## Selecting from crystals that contain arsenic by minimum direct gap

This search covers 13 crystals that contain arsenic and targets a minimum direct gap of 0.8 eV within 0.1 eV. The minimum direct gap is calculated for each candidate in turn, with optB86b-vdW in VASP 6.6.1. The candidates and their known mean atomic mass are as follows.

| candidate | structure | mean atomic mass (u) |
|---|---|---|
| Ge2As2O | Cmc2_1 | 62.22 |
| CdSiAsP | I2_12_12_1 | 61.60 |
| B3SbAs2 | P3m1 | 50.67 |
| Al6SbAs3P2 | P3m1 | 47.53 |
| GaAs | wurtzite | 72.32 |
| AlAs | wurtzite | 50.95 |
| BAs | zinc blende | 42.87 |
| Al2AsP | P-4m2 | 39.96 |
| MgSiAs2 | I-42d | 50.56 |
| GaBSbAs | R3m | 69.30 |
| AlAs | zinc blende | 50.95 |
| AlInAs2 | R3m | 72.91 |
| GaIn2AsP2 | P3m1 | 72.71 |

For crystals that contain arsenic, earlier results suggest that the minimum direct gap is mostly smaller where the mean atomic mass is higher, and the search follows this trend.

The first candidate is MgSiAs2, with a minimum direct gap of 1.2 eV. The result is above the target. Next is AlAs (wurtzite), with a higher mean atomic mass of 50.95 u, giving 1.8 eV. The result for AlAs (wurtzite) moved away from the target, against the rule of thumb, so the mean atomic mass is not all that counts. We continue the search. To bring the value down, the search moves to a higher mean atomic mass and takes Ge2As2O (62.22 u), which gives 0.8 eV. The search ends here, since this crystal is the one that matches 0.8 eV.